Determination of the biaxial strain in the (010) plane at which Pt3IrSi4 (Pm) attains a specified strain normal to the plane

A value of the biaxial strain in the (010) plane is sought for which Pt3IrSi4 (Pm) has a strain normal to the plane of 2.839 %, within 0.300 %. The strain normal to the plane is calculated with PBE using VASP. No settings other than -2.4, -1.2, +1.2 and +2.4 % are available for runs.

At -1.2 %, a value of 1.429 % is obtained. So far the value is too low. It is known that a crystal that is stretched in a plane usually gets thinner across it, and the search is therefore moved to -2.4 %, where 2.836 % results. The target of 2.839 % is thus reached within the tolerance, and the search ends here.